Adjusting share of K replaced by Sr to reach a target lattice parameter c in KSb2 (C2/m)

Target for this search: a lattice parameter c of 8.2846 Å for KSb2 (C2/m), within 0.0080 Å, set by choosing the share of K replaced by Sr. The runs are done with SevenNet-l3i5 in SevenNet. At present, the calculations can be carried out at 0, 8.33, 16.67 and 25 % only.

Starting at 16.67 %, the calculation gives 8.2995 Å.
The result lies above the target. To find out which way to move, a second run is made at 0 %, giving 8.3077 Å.
That step went the wrong way, so the next run is at 25 %, on the other side. It gives 8.2597 Å.
Neither 16.67 % nor 25 % is close enough, although these neighbouring settings give results on either side of 8.2846 Å. Of the two, 16.67 % is closer, at 8.2995 Å. A linear estimate between them reaches the target at roughly 19.8 %.